Using HSE06@PBE in GPAW, we calculate the minimum direct gap of 11 crystals that contain sulfur one at a time until one comes to 4.4 eV, within 0.1 eV. We take the structures as relaxed with PBE, a separate method from the one behind the tabulated values. The table below gives the known mean atomic mass of each candidate.

```
candidate      structure  mean atomic mass (u)
K3SbS4            Cmc2_1                 45.91
MgS                 P3m1                 28.18
Ga2SeS            Pmn2_1                 62.62
AlGaCdS4              P2                 48.19
Zn6Cd2Te2SeS5       Cmm2                 69.47
Ba3WS6             Fm-3m                 78.82
CsLiSO              P3m1                 46.98
Mg3Zn3TeSe3S2       P31m                 58.14
Zn3TeSeS            P3m1                 72.46
LiNbS2          P6_3/mmc                 40.99
Be3HgSeS3           P3m1                 50.35
```

For crystals that contain sulfur, previous results suggest that the minimum direct gap is mostly smaller where the mean atomic mass is higher. The choice is guided by this.

Our first choice is Zn3TeSeS. Its minimum direct gap is 1.1 eV.

Too low. The next candidate, MgS, has a lower mean atomic mass (28.18 u) and gives 4.4 eV.

This is the crystal we were looking for, and the search ends here.